At which biaxial strain in the (001) plane does the mean nearest-neighbour distance of Hf2VCN2 (Immm) reach 2.14 Å, to within 0.01 Å? Calculations with PET-MAD-S 1.6 in UPET 0.3.1 answer the question. The available runs cover -2.4, -1.2, 0, +1.2 and +2.4 % and nothing in between.

A first run at 0 % returns 2.20 Å. It is known that stretching a crystal usually moves its atoms apart. With the current value too high, the search moves to -2.4 % and obtains 2.14 Å. This result falls inside the tolerance, and the search stops here.